I looked for the strain along [100] under uniaxial stress that brings the density of Si2GeSnO8 (P1) to 3.39 g/cm³, within 0.01 g/cm³, using PBEsol in the unnamed plane-wave code and trying one setting after another. The settings open to us are -2, -1, 0, +1 and +2 %, and no other values can be run.

I started at 0 % and got 3.36 g/cm³. Since the value was too low and stretching a crystal usually lowers its density, the sensible next step was -2 %. It gave 3.42 g/cm³. A straight line through the last two runs reaches the target at about -1.0 %, and the nearest setting available is -1 %, which gave 3.39 g/cm³. Since this lies within the tolerance, the search was complete after three runs.